The question here is which of 12 crystals of space group Imm2 reaches a net spin moment per atom of 0.97 μB, within 0.04 μB. Candidates are calculated one after the other with PBE, using SIESTA.

The table below lists the density of states near the Fermi level of each candidate, taken from earlier calculations.

| candidate | DOS within 0.2 eV of the Fermi level (states/eV per atom) |
|---|---|
| MnCoRu2 | 1.17 |
| ZrTiCrN3 | 0.34 |
| Zn2CoTe3 | 0.31 |
| ZrNb2Cr2N5 | 0.41 |
| Zn2CrTe3 | 0.42 |
| ZrTi2TaVN5 | 0.52 |
| TiNbVN3 | 0.54 |
| Co3NiCu | 1.03 |
| Fe2CoNi | 0.98 |
| Co4NiRh2 | 1.31 |
| BeCo2O3 | 0.82 |
| ZrHfCr3N5 | 0.28 |

Within crystals of space group Imm2, previous results show a link between the two properties: a higher density of states near the Fermi level mostly means a larger net spin moment per atom. The next candidate is chosen with this in mind.

Zn2CrTe3 is calculated first, with a result of 0.67 μB.

The last result is too low, so a crystal with a higher density of states near the Fermi level is next: TiNbVN3, whose density of states near the Fermi level is 0.54 states/eV per atom. It gives 0.15 μB.

The result for TiNbVN3 moved away from the target, against the rule of thumb. So the density of states near the Fermi level is not all that counts, and the search continues. To bring the result up, the search picks a crystal with a higher density of states near the Fermi level: MnCoRu2 (1.17 states/eV per atom). It gives 1.17 μB.

Drawing a straight line through the last two points gives a density of states near the Fermi level of roughly 1.05 states/eV per atom for the target, and the nearest remaining candidate, Co3NiCu (1.03 states/eV per atom), yields 1.11 μB.

By a linear estimate from the last two results, the target corresponds to a density of states near the Fermi level near 0.70 states/eV per atom. The closest remaining candidate is BeCo2O3 (0.82 states/eV per atom), which yields 1.00 μB.

This crystal fits the search, and no further candidates are needed.